## Progress on matching a set band gap among crystals that contain chlorine

We have been working through 8 crystals that contain chlorine to find one with a band gap of 6.1 eV, within 0.2 eV, by calculating the band gap of each candidate in turn with HSE06 in the unnamed code. Below, each candidate appears with its mean atomic mass, which was available from the outset.

```
candidate                   mean atomic mass (u)
CsHgCl3 (cubic perovskite)                 87.97
ZrCl2 (R3m)                                54.04
CsPbCl3 (cubic perovskite)                 89.29
KCl (CsCl type)                            37.27
K2PdCl4 (P4/mmm)                           46.63
RbCl (CsCl type)                           60.46
LiCl (rock salt)                           21.20
CsCl (CsCl type)                           84.18
```

Among crystals that contain chlorine, a higher mean atomic mass has generally gone together with a smaller band gap in earlier results, so the search was steered accordingly.

1. The search opened with LiCl, which gave 7.7 eV.
2. Since the value lay above the target, the next candidate was KCl, which has a higher mean atomic mass of 37.27 u, and its calculation returned 6.2 eV.

This is the crystal that was sought, so the search ended here after two runs.